For TiO2 (Fd-3m), we search for the pressure that brings the band gap to 3.829 eV, within 0.010 eV. Each run uses MS2 in GPAW 26.7.0. We use crystal structures that PBE relaxed beforehand. The available runs use 0, 1.5, 3 and 4.5 GPa, and nothing lies in between.

The first run, at 0 GPa, gives 3.685 eV. The search starts at the end of the available range, but the value there is too low. As a result, every remaining candidate lies on one side, and 3 GPa comes next. It yields 3.835 eV. The search ends here, since the result matches 3.829 eV within the tolerance. Between the runs, the value would equal 3.829 eV exactly at about 2.88 GPa.